Finding the strain along [010] under uniaxial stress that gives AlIn5As6 (Cm) the wanted density

The aim is to locate the strain along [010] under uniaxial stress for which AlIn5As6 (Cm) has a density of 5.379 g/cm³, accurate to 0.004 g/cm³, and GPAW calculations at the PBEsol level serve this purpose. Because runs can be performed only at -2, -1, 0, +1 and +2 %, the discussion that follows is confined to these settings.

Starting at +1 %, one obtains 5.338 g/cm³.

The result so far was too low, and since stretching a crystal usually lowers its density, the next run used -1 %, which gave 5.381 g/cm³.

This value is within the tolerance of the target, so no further runs were needed, and the search was complete after two runs.

Exactly 5.379 g/cm³ would, by interpolation between the runs, be attained near -0.91 %.